In this exercise we ask at which biaxial strain in its plane the electron affinity of TlI (single layer) reaches 2.44 eV, within 0.01 eV. We answer it with r2SCAN calculations in GPAW. Only the settings 0, +1.5, +3 and +4.5 % are open to us, so we work with these.

We start at +4.5 %. The result is 2.47 eV.

We began at one end of the range and got a value above the target. The search can only continue in one direction now. Trying +1.5 % gives 2.37 eV.

Using a linear estimate through the last two points gives about +3.6 %. The nearest setting is +3 %, and there the value is 2.43 eV.

The run at +3 % gives 2.43 eV, which meets the target of 2.44 eV. In all, the search needed three runs.